At which pressure does the mean nearest-neighbour distance of GaCo4Ge3 (Pmc2_1) reach 2.3849 Å, within 0.0010 Å? We answer this with PET-OMat-S calculations in UPET 0.3.1. Keep in mind that runs can be done at 0, 1.5, 3, 4.5 and 6 GPa and nowhere in between.

Start with 0 GPa: the result is 2.3911 Å. Because pressure usually brings the atoms closer together, a value that is too high points to 1.5 GPa. That run gives 2.3853 Å. The result is within the tolerance, so no more runs are needed. The search took two runs.